### A search among crystals that contain selenium for a specified effective electron mass

Which of 15 crystals that contain selenium has an effective electron mass of 0.067 mₑ, within 0.010 mₑ? The effective electron mass is calculated for one candidate at a time with PBEsol+D3(BJ) in SIESTA. The structures used here are those obtained from an earlier relaxation with PBE+D3(BJ).

Previous calculations give the following minimum direct gaps for the candidates.

```json
[
  {"candidate": "BiSbTeSe2 (P2/m)", "minimum direct gap (eV)": 0.3},
  {"candidate": "Bi4Se3SI4 (Pm)", "minimum direct gap (eV)": 1.5},
  {"candidate": "Ga3InTeSe3 (P3m1)", "minimum direct gap (eV)": 0.3},
  {"candidate": "Sn3SeS5 (R3)", "minimum direct gap (eV)": 1.2},
  {"candidate": "GaInSeS (Cm)", "minimum direct gap (eV)": 0.7},
  {"candidate": "GaInSe2 (P-3m1)", "minimum direct gap (eV)": 0.4},
  {"candidate": "Al4Te2SeS (P3m1)", "minimum direct gap (eV)": 1.3},
  {"candidate": "Ga3In3Se4S2 (Cm)", "minimum direct gap (eV)": 0.5},
  {"candidate": "Ga4Se3S (P3m1)", "minimum direct gap (eV)": 0.9},
  {"candidate": "As4Se3SI4 (Pm)", "minimum direct gap (eV)": 1.1},
  {"candidate": "Ga3In9TeSe6S5 (P31m)", "minimum direct gap (eV)": 0.5},
  {"candidate": "BiSbTeSe2 (R3m)", "minimum direct gap (eV)": 0.3},
  {"candidate": "Sb4Se3SI4 (Pm)", "minimum direct gap (eV)": 1.3},
  {"candidate": "In8Te2Se3S3 (Pm)", "minimum direct gap (eV)": 0.4},
  {"candidate": "Ga4TeSe3 (P3m1)", "minimum direct gap (eV)": 0.4}
]
```

Earlier results for crystals that contain selenium show that those with a larger minimum direct gap mostly also have a larger effective electron mass. This relation guides the choice of the next candidate. The first result, for Sb4Se3SI4, is 0.301 mₑ. The value lies above the target. Moving to a smaller minimum direct gap, the next choice is GaInSe2 (minimum direct gap: 0.4 eV), with the result 0.072 mₑ. This candidate satisfies the target within the tolerance, which completes the search after two runs.